Sb2Te2Se (single layer): biaxial strain in its plane required for a given mean nearest-neighbour distance

The aim was to find the biaxial strain in its plane at which the mean nearest-neighbour distance of Sb2Te2Se (single layer) reached 2.9367 Å, within 0.0010 Å. This was determined by calculations with LDA in CP2K. The available settings were limited to 0, +0.75, +1.5 and +2.25 %, and no runs were made at other values.

A first calculation at 0 % yielded 2.9295 Å. +0.75 % was tried next and gave 2.9365 Å. It had been chosen because the value was too low and because stretching a crystal usually moves its atoms apart. This lay within the tolerance, and no further settings were tried.